At which strain along [010] under uniaxial stress does the volume per atom of Sc2AlIn2N5 (C2/m) reach 11.32 Å³, within 0.01 Å³? Calculations with PBEsol in VASP answer this. We can compute the crystal only at -0.75, 0, +0.75 and +1.5 %.

A first calculation at 0 % yields 11.23 Å³. The value so far is too low. Since stretching a crystal usually gives it more volume, the next run moves to +0.75 %, which gives 11.28 Å³. Fitting a straight line to the last two runs, we expect the target at about +1.35 %. The run at +1.5 %, the nearest setting, returns 11.32 Å³. That meets the target of 11.32 Å³ within the tolerance, so no further runs are needed.